Finding a crystal with a set ionisation energy among films with (110) faces

Among 10 films with (110) faces, which reaches an ionisation energy of 5.970 eV to within 0.100 eV? VASP calculations with r2SCAN, one candidate at a time, will tell. Before the property calculations, each structure was relaxed with PBE.

Previous calculations provide the band gap for each candidate, shown in the table.

\begin{tabular}{lrrr}
\hline
candidate & crystal structure & film & band gap (eV) \\
\hline
SiO2(110) & I-4 & 6.3 Å & 3.967 \\
HgTe(110) & – & 7 Å, Te at the surface & 0.931 \\
CdSiAs2(110) & I-42d & 4.2 Å & 1.234 \\
SnO2(110) & I-42d & 8.3 Å & 1.953 \\
Hg3TeSe2(110) & – & 7 Å, Se at the surface & 0.660 \\
Mg5Zn2O7(110) & – & 10 Å, Zn at the surface & 1.588 \\
CuInS2(110) & I-42d & 5.9 Å & 1.153 \\
Ta2O5(110) & Cmmm & 14.9 Å & 2.715 \\
AlP(110) & zinc blende & 5.8 Å & 0.673 \\
PtSnSe4(110) & Imma & 10.9 Å & 0.498 \\
\hline
\end{tabular}

Earlier results for films with (110) faces show that those with a larger band gap mostly have a higher ionisation energy. This guides the choice of candidates.

The first candidate is CuInS2(110), with an ionisation energy of 5.347 eV.

Below the target. Next is Mg5Zn2O7(110), whose band gap is larger at 1.588 eV, with a result of 5.844 eV.

A straight line through the last two results gives a target band gap of about 1.698 eV. SnO2(110), at 1.953 eV, is the closest one left and yields 8.430 eV.

Outcome after three runs: no hit. The expected range for the band gap is 1.588 eV to 1.953 eV, and no candidate left untried lies in it. The value for Mg5Zn2O7(110) came closest, at 5.844 eV.